Choice of biaxial strain in its plane for a target minimum direct gap of GaTe (single layer)

Target: a minimum direct gap of 1.389 eV for GaTe (single layer), within 0.030 eV. The biaxial strain in its plane is varied, and each run is calculated with PBE in FLEUR MaX-R8.1. The crystal structures were relaxed beforehand with PBEsol. The available settings are limited to 0, +0.75, +1.5 and +3 %.

Starting at 0 %, the result is 2.033 eV. With the value of the first run too high at the extreme setting, the search can proceed in one direction only. It continues with +1.5 %, giving 1.702 eV. A straight line through the two latest results meets the target near +2.92 %, so +3 % is run next. It gives 1.410 eV. The result is within tolerance, which ends the search after three runs.

The runs described above are collected below in the order performed.

```
strain (%)	minimum direct gap (eV)
0	2.033
1.5	1.702
3	1.410
```